Search among crystals of the Cu3Au type for a chosen maximum atomic spin moment

The aim is to find, among 11 crystals of the Cu3Au type, a crystal whose maximum atomic spin moment is 2.833 μB to within 0.080 μB. The maximum atomic spin moment was computed with PBEsol in GPAW 26.7.0, one candidate at a time. The crystal structures used here had been relaxed beforehand with PBE.

From earlier calculations, the density of states near the Fermi level of each candidate is known. We list these values here.

\begin{tabular}{lr}
\hline
candidate & DOS within 0.2 eV of the Fermi level (states/eV per atom) \\
\hline
FeCo3 & 1.061 \\
Co3Pd & 1.154 \\
Co3Rh & 1.346 \\
Co3Ru & 1.607 \\
AlCo3 & 1.612 \\
FePt3 & 1.115 \\
Co3Ag & 1.191 \\
Ni3Pt & 1.646 \\
FeNi3 & 0.746 \\
FeAg3 & 1.630 \\
VPt3 & 1.147 \\
\hline
\end{tabular}

For crystals of the Cu3Au type, earlier results indicate that the maximum atomic spin moment is mostly smaller where the density of states near the Fermi level is higher. The choice of candidates follows this trend.

The first candidate is Co3Pd, whose maximum atomic spin moment comes out as 1.818 μB.

This is below the target, so we turned to FeNi3, whose density of states near the Fermi level of 0.746 states/eV per atom is lower. Its result is 2.862 μB.

This crystal satisfies the target of 2.833 μB, which ends the search.